# Solution: choosing one of the crystals that contain beryllium by its Debye temperature

I search 13 crystals that contain beryllium for a Debye temperature of 227 K, allowing 10 K. One candidate at a time, I compute the Debye temperature with PBEsol in VASP 6.6.1. Earlier calculations give the mean nearest-neighbour distance of each candidate, as listed below.

```json
[
  {"candidate": "ZnBeS2", "structure": "P-4m2", "mean nearest-neighbour distance (Å)": 2.1703},
  {"candidate": "Be2SiSnSb3As", "structure": "P1", "mean nearest-neighbour distance (Å)": 2.3874},
  {"candidate": "Be3CdSeS3", "structure": "P3m1", "mean nearest-neighbour distance (Å)": 2.1416},
  {"candidate": "BeAgSb", "structure": "P6_3mc", "mean nearest-neighbour distance (Å)": 2.4614},
  {"candidate": "ZnBeTeS", "structure": "R3m", "mean nearest-neighbour distance (Å)": 2.3284},
  {"candidate": "ZnBeSe2", "structure": "P-4m2", "mean nearest-neighbour distance (Å)": 2.2952},
  {"candidate": "Be2SiSnSb4", "structure": "I-4", "mean nearest-neighbour distance (Å)": 2.4987},
  {"candidate": "MgBeO2", "structure": "P3m1", "mean nearest-neighbour distance (Å)": 1.7183},
  {"candidate": "ZnBeCdTe3", "structure": "Cc", "mean nearest-neighbour distance (Å)": 2.5279},
  {"candidate": "Be2SeS", "structure": "I-42d", "mean nearest-neighbour distance (Å)": 2.1334},
  {"candidate": "MnBe3Se4", "structure": "P-43m", "mean nearest-neighbour distance (Å)": 2.2774},
  {"candidate": "Be4CdSe3S2", "structure": "I-4m2", "mean nearest-neighbour distance (Å)": 2.2125},
  {"candidate": "CsBe4P3", "structure": "P4/mmm", "mean nearest-neighbour distance (Å)": 2.3487}
]
```

Among crystals that contain beryllium, a larger mean nearest-neighbour distance has mostly gone with a lower Debye temperature in earlier results, and this guides my choice.

I start with Be2SiSnSb4, whose Debye temperature comes out as 288 K.

The result is above the target. Next I try ZnBeCdTe3, whose mean nearest-neighbour distance is larger (2.5279 Å), and obtain 222 K.

That matches the target of 227 K within the tolerance, so I stop here.